At what biaxial strain in the (100) plane does Ga4SnO8 (C2/m) attain a mean nearest-neighbour distance of 1.9102 Å, to within 0.0020 Å? Calculations with MACE-MPA-0 in MACE are used to answer this. Calculations are available only at the following settings: 0, +1.5, +3 and +4.5 %.

Starting at +1.5 %, one obtains 1.9202 Å. So far the value is too high. It is known that stretching a crystal usually moves its atoms apart. The search therefore moves to 0 %, and the result is 1.9093 Å. With this result inside the tolerance, the search is complete after two runs.